Which strain along [100] under uniaxial stress gives MgSiN2 (Pna2_1) a minimum direct gap of 4.29 eV, within 0.01 eV? We find out by calculation with LDA in CP2K. Before these calculations, all structures had been relaxed with PBE. Runs are available only at -2, -1, 0, +1 and +2 %.

We begin at 0 %. The result is 4.40 eV. Too high so far. We cannot yet tell which way to move. The second run, at +1 %, yields 4.35 eV. A linear estimate from the last two runs points to about +2.2 %. The closest setting we can use is +2 %. The result there is 4.29 eV. This falls within the tolerance. No further runs are needed.